The task is to find which of 9 crystals of space group R3m has an effective hole mass of 0.47 mₑ, within 0.03 mₑ. The effective hole mass is calculated for one candidate at a time, with PBEsol in Quantum ESPRESSO 7.5. The minimum direct gap of each candidate is known from earlier calculations. The table lists these values.

```
candidate  minimum direct gap (eV)
Ca2Zn3O5                       1.3
Al2InB2N5                      0.9
AlInTeC                        0.5
Ga3AlN4                        2.1
Al3B4N7                        3.8
MgZn2CdS4                      1.6
Ga3AlAs4                       0.6
Zn3BeS4                        2.5
Tl3BiSe3                       0.6
```

Among crystals of space group R3m, a larger minimum direct gap mostly goes with a larger effective hole mass. The search uses this to pick candidates.

The first run is for Al3B4N7. It gives 0.93 mₑ.

Too high a value calls for a smaller minimum direct gap. The next candidate is Ga3AlN4, at 2.1 eV. The result is 0.46 mₑ.

The result matches the target of 0.47 mₑ within the tolerance. The search ends with this crystal.